## Finding the biaxial strain in the (010) plane that gives TaNbN2 (Cm) a chosen mean nearest-neighbour distance

For TaNbN2 (Cm), the mean nearest-neighbour distance depends on biaxial strain in the (010) plane. Which value gives 2.033 Å, within 0.001 Å? PBEsol calculations in VASP decide. We may pick from -3, -2, -1 and 0 %. No other setting can be run.

The first run, at 0 %, gives 2.043 Å. Our value is too high. Because stretching a crystal usually moves its atoms apart, the search moves toward −1 %. That run gives 2.040 Å. Next comes a linear estimate. The last two runs point to about −3.3 %. At −3 %, the closest setting, the result is 2.033 Å. Close enough. The target of 2.033 Å is reached, and the search ends after three runs.